Target: bulk modulus of 46 GPa, tolerance 7 GPa, among 13 crystals of three elements. Bulk modulus is computed per candidate, using r2SCAN in VASP 6.6.1.

Earlier calculations supply mean nearest-neighbour distance for all candidates, listed below.

```
candidate,structure,mean nearest-neighbour distance (Å)
SrMgO2,P4/mmm,2.4018
Ta2VN3,R32,2.1688
Rb2PtI6,Fm-3m,2.9897
MgCdSe2,P-3m1,2.7881
Mg3CdTe4,P-43m,2.8024
CsAlS2,C2/c,2.6121
Ba5Se4S,Immm,3.2810
GaAlN2,Cm,1.9019
BaAlGe,P-6m2,2.8796
Al3GaFe2,C2,2.4817
Ga4SbN3,P6_3mc,2.0696
Sc3GaH12,R-3m,1.8517
Al4SbAs3,P-43m,2.4990
```

Among crystals of three elements, earlier results link a larger mean nearest-neighbour distance to a lower bulk modulus in most cases. The search uses this to pick the next candidate.

Run 1, Al3GaFe2: 162 GPa. The result is above target, so Rb2PtI6, with a larger mean nearest-neighbour distance of 2.9897 Å, is next. It gives 12 GPa. A straight line through the last two results puts the target at a mean nearest-neighbour distance of about 2.8746 Å. Closest remaining: BaAlGe (2.8796 Å), giving 48 GPa. The result is close enough to 46 GPa, so this crystal is the one. Search finished.